### Search over share of F replaced by Cl for a target formation energy of Cs2PtF6 (Fm-3m)

We search for the share of F replaced by Cl that brings the formation energy of Cs2PtF6 (Fm-3m) to -1.5502 eV/atom ± 0.0400 eV/atom, using PET-MAD-S 1.6 in UPET. Calculations are available only at 0, 16.7, 50, 83.3 and 100 %.

A first calculation at 16.7 % returns -2.2589 eV/atom. The value is too low, but a single point gives no direction. At 83.3 % the result is -1.6687 eV/atom. The last two runs, joined by a straight line, point to about 97 %. At 100 %, the nearest setting available, the result is -1.5370 eV/atom. This meets the target within the tolerance, which ends the search.